Runs with rev-vdW-DF2 in VASP determine the share of Hf replaced by Zr at which HfS2 (R-3m) has a mean nearest-neighbour distance of 2.566 Å, within 0.001 Å. Only the settings 0, 25, 50, 75 and 100 % are available for this search.

The first run, at 25 %, gives 2.545 Å.

That falls short of the target. To learn which way to go, a second run at 75 % follows and returns 2.552 Å.

Continuing the same way, the search tries 100 %, which yields 2.566 Å.

This lies within the tolerance, so the search stops here.